# Adjusting biaxial strain in the (111) plane to reach a target in-plane stress for CsCl (CsCl type)

This search looks for the biaxial strain in the (111) plane at which the in-plane stress of CsCl (CsCl type) equals −0.356 GPa within 0.060 GPa. Each run is a PET-MAD-S 1.6 calculation in UPET. Runs are possible at -1.5, -0.75, +0.75 and +1.5 %, and at no settings outside this list.

At +1.5 %, the first calculation yields 0.510 GPa.

The value so far is too high. Since more stretching needs more tensile stress, I moved to −0.75 %, which gave −0.355 GPa.

The value is within the tolerance, which completes the search in two runs.